The task here is to find the biaxial strain in the (10-10) plane at which the volume per atom of CdHgS2 (R3m) comes to 25.43 Å³, within 0.02 Å³. We answer it by calculation with PBEsol in CP2K 2026.2. We are restricted to the settings -0.75, 0, +0.75 and +1.5 %, since these are the only ones for which calculations can be run.

The first run, at 0 %, gives 25.60 Å³. It helps here to recall that stretching a crystal usually gives it more volume. The value obtained so far is too high, so the next run uses -0.75 %, on the side this indicates, and yields 25.43 Å³. With this result inside the tolerance, the search is complete. It took two runs.